# Searching point defects in crystals that contain antimony for a target change in volume per atom

Which of 11 point defects in crystals that contain antimony reaches a change in volume per atom of 1.48 %, within 0.20 %? We answer this with PBE in VASP, calculating one candidate at a time. Each candidate already has a distance to the site's neighbours from earlier calculations. The table collects these values.

| candidate | crystal structure | defect | mean distance to neighbours (Å) |
|---|---|---|---|
| K3Au3Sb2 | R-3m | Ge-doped, cell of 32 atoms | 2.4845 |
| Al2GaIn3Sb6 | P-4m2 | Sn-doped, cell of 24 atoms | 2.9065 |
| Mg2CuAgSb2 | R3m | Zn-doped, cell of 24 atoms | 2.8381 |
| Al2Ga2InSb5 | R3m | 6.67% Ge | 2.5149 |
| Cu2Sb | P4/nmm | Ag-doped, −1.5% biaxial strain in the (001) plane, cell of 24 atoms | 2.7829 |
| AlIn3BiSb3 | R3m | Zn-doped, cell of 32 atoms | 2.7260 |
| GaInSbP | Pmm2 | Si-doped, cell of 32 atoms | 2.5157 |
| GaIn2Sb2As | P3m1 | Zn-doped, cell of 24 atoms | 2.5919 |
| AlGaIn2Sb4 | P3m1 | Hg-doped, cell of 32 atoms | 2.8023 |
| Al4SbAs3 | Amm2 | 16.7% Ge | 2.4658 |
| Li3Sb | Fm-3m | 8.33% Pb | 2.9362 |

This trend holds for point defects in crystals that contain antimony in earlier results: as the distance to the site's neighbours gets larger, the change in volume per atom mostly gets larger. It guides which candidate comes next.

We start with Ge-doped K3Au3Sb2, whose change in volume per atom comes out as −0.36 %. That is too low, so the next candidate has a larger distance to the site's neighbours: Zn-doped GaIn2Sb2As, at 2.5919 Å. It gives −2.33 %. Against the rule of thumb, Zn-doped GaIn2Sb2As lands further from the target. The distance to the site's neighbours alone does not decide the outcome. To raise the value, the next candidate is Ag-doped Cu2Sb, with a larger distance to the site's neighbours of 2.7829 Å. It gives 1.43 %. This crystal reaches the target of 1.48 % within the tolerance, and the search stops.